# Target minimum direct gap for BP (zinc blende): scan of biaxial strain in the (001) plane

The minimum direct gap of BP (zinc blende) is to reach 3.160 eV within 0.020 eV. The biaxial strain in the (001) plane needed is found by calculations with PBE in VASP. Only the settings 0, +0.75, +1.5 and +2.25 % are available for runs.

The first run, at +2.25 %, gives 3.030 eV. +0.75 % is tried next, as the first run, made at the outermost setting, came out too low and left settings on one side only. Result: 3.268 eV. A straight line through the last two runs reaches the target at about +1.43 %. The nearest available setting, +1.5 %, gives 3.147 eV. The search is complete after three runs, as this result lies within tolerance.